### Which biaxial strain in the (111) plane gives CdTe (rock salt) the wanted strain normal to the plane

This section looks for the biaxial strain in the (111) plane at which the strain normal to the plane of CdTe (rock salt) is 0.74 %, within 0.20 %. All runs use vdW-DF3-opt2 in Quantum ESPRESSO. The accessible settings are limited to -1.5, -0.75, +0.75 and +1.5 %, and no intermediate values can be run.

The search starts at +0.75 %, which gives −0.82 %. It is known that a crystal that is stretched in a plane usually gets thinner across it. With the current value too low, the search moves to −1.5 %, and the run returns 1.70 %.

Using a straight line through the last two runs, the estimate is about −0.64 %. The nearest setting, −0.75 %, yields 0.85 %. With 0.85 %, the run at −0.75 % meets the target. In total, three runs were made.